# Tuning the volume per atom of Al5CoNi2Ru (Pmm2) by varying the pressure

For Al5CoNi2Ru (Pmm2), find the pressure that gives a volume per atom of 13.582 Å³, within 0.100 Å³. Method PBEsol, program VASP. Choice of setting is restricted to 0, 4, 8 and 16 GPa.

Start at 0 GPa, giving 14.763 Å³.

So far the value is too high. It is known that pressure lowers the volume per atom, so the next run uses 4 GPa and gives 14.341 Å³.

A straight line through the last two runs reaches the target near 11.2 GPa. The nearest available setting is 8 GPa, which gives 13.972 Å³.

By a linear estimate the target lies at about 12.2 GPa. Next run at 16 GPa, the nearest setting: 13.359 Å³.

The search ends with no setting in tolerance. The results for the neighbouring settings 8 GPa and 16 GPa bracket the target of 13.582 Å³. 16 GPa comes closest, at 13.359 Å³. Interpolating linearly between them gives about 13.1 GPa.

The runs described above are listed below in the order they were made.

```
pressure (GPa)  volume per atom (Å³)
0                             14.763
4                             14.341
8                             13.972
16                            13.359
```